# Finding the biaxial strain in its plane that gives TaTe2 (single layer) its wanted maximum zone-centre phonon frequency without LO shift

This search targets a maximum zone-centre phonon frequency without LO shift of 191.6 cm⁻¹, within 2.0 cm⁻¹, for TaTe2 (single layer). The variable is the biaxial strain in its plane, and LDA calculations in VASP supply each value. Only the settings 0, +1.5, +3 and +4.5 % enter the calculations, so the answer must come from among them.

Starting at 0 %, we find 212.3 cm⁻¹. With the first run at the edge of the range and its value too high, every remaining candidate lies on one side. The search turns to +1.5 % and obtains 204.3 cm⁻¹. From the last two runs, a linear estimate gives about +3.9 %. The nearest setting we can use is +4.5 %, which yields 187.3 cm⁻¹. Since the runs at +1.5 % and +4.5 % bracket the target, we try +3 %, which lies between them, and obtain 196.1 cm⁻¹. No available setting meets the target. The target of 191.6 cm⁻¹ lies between the results for +3 % and +4.5 %, which are neighbours, and +4.5 % comes closest with 187.3 cm⁻¹. Linear interpolation between them places the target near +3.8 %.